**Finding the strain along [11-20] under uniaxial stress at which SiC (P6_3mc) reaches a wanted uniaxial stress**

This search targets a uniaxial stress of -3.0 GPa (within 0.6 GPa) for SiC (P6_3mc), varying the strain along [11-20] under uniaxial stress. All runs use MACE-MPA-0+D3(BJ) in MACE. Runs can be performed at -1.5, -0.75, +0.75 and +1.5 %, but not at any intermediate setting.

At +1.5 %, the first result is 6.0 GPa. Because more stretching needs more tensile stress, a value that is too high points toward -0.75 %. That run gives -3.1 GPa. This matches the target of -3.0 GPa within the tolerance, so the search ends.